Sought: the biaxial strain in the (001) plane that gives W7Mo (C2/m) a mean nearest-neighbour distance of 2.739 Å, within 0.001 Å. All runs were made with PBE in VASP. No settings other than 0, +0.5, +1 and +1.5 % were considered in the calculations.

A first run is made at 0 %. It gives 2.754 Å.

The extreme setting used first gave too high a value. Consequently, only the settings on one side were left to be tried, and the run with +1 % followed, yielding 2.739 Å.

This value lies within the tolerance, so the search was concluded after two runs.